One candidate at a time, calculations with PBE+D3(BJ) in CP2K 2026.2 determine the elastic constant C13 until one of 11 crystals of space group P-4m2 gives 54 GPa within 3 GPa.

The following table gives the formation energy of each candidate from earlier calculations.

| candidate | formation energy (eV/atom) |
|---|---|
| B2PN | -0.393 |
| B2SbAs | 0.256 |
| CdHgTeS | -0.378 |
| Al4As3P | -0.476 |
| In2PN | 0.037 |
| GaAlN2 | -1.014 |
| AlInB2Sb4 | 0.376 |
| GeSn2C | 0.697 |
| Al2SbAs | -0.236 |
| Al2PN | -0.782 |
| Cd6SeS5 | -0.706 |

Among crystals of space group P-4m2, a higher formation energy mostly goes with a lower elastic constant C13, according to earlier results. The search uses this to choose candidates.

Starting with Al2SbAs, the search obtains 46 GPa. That is too low, so the next candidate has a lower formation energy: CdHgTeS, with a formation energy of -0.378 eV/atom. It gives 42 GPa. The step to CdHgTeS goes the wrong way despite the rule of thumb. The formation energy guides the search only roughly. Since the value lies below the target, the search picks Cd6SeS5, whose formation energy of -0.706 eV/atom is lower. It gives 52 GPa. The crystal therefore fits the target, which ends the search.